This section determines, by PET-OMat-S calculations in UPET, the pressure for which the lattice parameter b of Sc2AlGaO6 (Cm) is 3.130 Å, within 0.004 Å. Calculations can be carried out only at the following settings: 0, 2.5, 5 and 7.5 GPa.

The first run, at 0 GPa, gives 3.200 Å. At this stage the result was too high. It is known that pressure usually shortens the lattice parameters. Accordingly, the search moved to 5 GPa, where the calculated value was 3.152 Å. A straight line through the last two runs reaches the target at about 7.3 GPa. The nearest available setting, 7.5 GPa, gives 3.130 Å. As this is within the tolerance of the target value, no further runs were made. The search required three runs.

The runs described above are listed in the following table in the order in which they were carried out.

```
pressure (GPa),b (Å)
0,3.200
5,3.152
7.5,3.130
```